Finding the biaxial strain in the (001) plane at which Fe2As (P4/nmm) reaches a wanted density of states near the Fermi level

We look for the biaxial strain in the (001) plane at which Fe2As (P4/nmm) has a density of states near the Fermi level of 0.956 states/eV per atom (to within 0.004 states/eV per atom), using PBE in VASP 6.6.1. Runs can be performed at -0.75, 0, +0.75 and +1.5 %, but not at any intermediate setting.

We start at 0 %, which gives 0.921 states/eV per atom. The result falls short of the target, and with one point the direction is unclear. At +1.5 % we obtain 0.877 states/eV per atom. Fitting a straight line to the last two runs gives about -1.19 %. Running at -0.75 %, the nearest setting, yields 0.958 states/eV per atom. This lies within the tolerance, which completes the search.